### On the strain along [1-100] under uniaxial stress required for a given density of TaWC2 (P3m1)

At what strain along [1-100] under uniaxial stress does the density of TaWC2 (P3m1) reach 12.00 g/cm³, to within 0.01 g/cm³? This question is addressed here by calculations with PBE in VASP 6.6.1. The set of settings at which calculations were possible is limited to -3.6, -2.4, -1.2 and 0 %.

The search begins at -1.2 %, where the value obtained is 11.97 g/cm³. The value obtained so far is too low. Since stretching a crystal usually lowers its density, the next run uses -3.6 %, which gives 12.04 g/cm³.

Drawing a straight line through the two most recent results suggests about -2.2 %. The run is therefore made at -2.4 %, the nearest available setting, and yields 12.00 g/cm³. The target is thus reached within the tolerance, and the search ends here.